We look among 15 phosphorus-doped crystals for one with a substitution energy of 2.811 eV, within 0.300 eV. The candidates are calculated one after the other with SevenNet-0, using SevenNet.

Each candidate's change in volume per atom, known from earlier work of this kind, is given in the table that follows.

```json
[
  {"candidate": "SiC", "crystal structure": "I-4m2", "defect": "P-doped, +1% biaxial strain in the (001) plane, cell of 32 atoms", "change in volume (%)": 2.5},
  {"candidate": "TaNO", "crystal structure": "P2_1/c", "defect": "P-doped, cell of 24 atoms", "change in volume (%)": 2.1},
  {"candidate": "MgZnCdO3", "crystal structure": "P3m1", "defect": "P-doped, cell of 24 atoms", "change in volume (%)": 4.2},
  {"candidate": "HgS", "crystal structure": "zinc blende", "defect": "P-doped, cell of 32 atoms", "change in volume (%)": 0.0},
  {"candidate": "Si9Ge7", "crystal structure": "P3m1", "defect": "P-doped, cell of 48 atoms", "change in volume (%)": -0.3},
  {"candidate": "Si7Ge", "crystal structure": "P-42m", "defect": "P-doped, −2.25% biaxial strain in the (001) plane, cell of 32 atoms", "change in volume (%)": -0.5},
  {"candidate": "Si3Ge2", "crystal structure": "R-3m", "defect": "P-doped, cell of 30 atoms", "change in volume (%)": -0.8},
  {"candidate": "SrHfO3", "crystal structure": "I4/mcm", "defect": "P-doped, cell of 30 atoms", "change in volume (%)": 4.5},
  {"candidate": "Zr2Ta5C7", "crystal structure": "R-3m", "defect": "P-doped, cell of 42 atoms", "change in volume (%)": 1.8},
  {"candidate": "Nb3CN2", "crystal structure": "P-6m2", "defect": "P-doped, cell of 24 atoms", "change in volume (%)": 3.8},
  {"candidate": "Zr3CN2", "crystal structure": "C2/m", "defect": "P-doped, cell of 24 atoms", "change in volume (%)": 3.2},
  {"candidate": "ZnCdO2", "crystal structure": "P3m1", "defect": "P-doped, cell of 32 atoms", "change in volume (%)": 3.4},
  {"candidate": "Zr2CS", "crystal structure": "P6_3/mmc", "defect": "P-doped, cell of 32 atoms", "change in volume (%)": 2.8},
  {"candidate": "Hf3Ti2N5", "crystal structure": "C2/m", "defect": "P-doped, cell of 30 atoms", "change in volume (%)": 2.9},
  {"candidate": "Cu4O3", "crystal structure": "I4_1/amd", "defect": "P-doped, cell of 28 atoms", "change in volume (%)": 3.1}
]
```

The choice is guided by earlier results for phosphorus-doped crystals, in which those with a larger change in volume per atom mostly have a higher substitution energy as well.

1. Starting with P-doped Zr2Ta5C7, we obtain a substitution energy of 0.457 eV.
2. That is too low, so the next candidate is a crystal with a larger change in volume per atom: P-doped ZnCdO2, whose change in volume per atom is 3.4 %. It gives 3.415 eV.
3. The last two results, taken on a straight line, point to a change in volume per atom of about 3.1 %. We therefore take P-doped Cu4O3, whose change in volume per atom of 3.1 % is nearest, and obtain 2.551 eV.

This crystal meets the requirement, and the search is complete.